## Finding the crystal among crystals that contain selenium with the wanted density

We have 12 crystals that contain selenium and want one whose density is 7.925 g/cm³, give or take 0.100 g/cm³. The density is calculated with MACE-MPA-0 in MACE, one candidate at a time. The mean atomic mass is already known for every candidate and is listed below.

```
candidate     structure  mean atomic mass (u)
ZrVSe4               Pc                 76.34
LaYSe3             P3m1                 92.95
Mg8TeSe3S4         P3m1                 42.95
YInGeSe4          I-4m2                 84.61
Ca2YInSe5        Cmc2_1                 75.42
SrLi2TaNbSe7       Cmmm                 77.35
Mg8Se3S5           P3m1                 36.98
Sn3TeSeS           P3m1                 99.13
MgSe          NiAs type                 51.64
BaLiAgGeSe4         I-4                 80.08
Mg3SnSe4          Pm-3m                 63.44
Pd4Te7Se             R3                116.49
```

Previous calculations on crystals that contain selenium show a pattern: where the mean atomic mass is higher, the density is mostly higher as well. This steers our choice.

We began with BaLiAgGeSe4, whose density comes out at 4.970 g/cm³.

To bring the value up to the target, we chose a crystal with a higher mean atomic mass, namely Pd4Te7Se at 116.49 u. The result is 7.905 g/cm³.

That matches the target of 7.925 g/cm³, so this crystal is our answer and the search is done.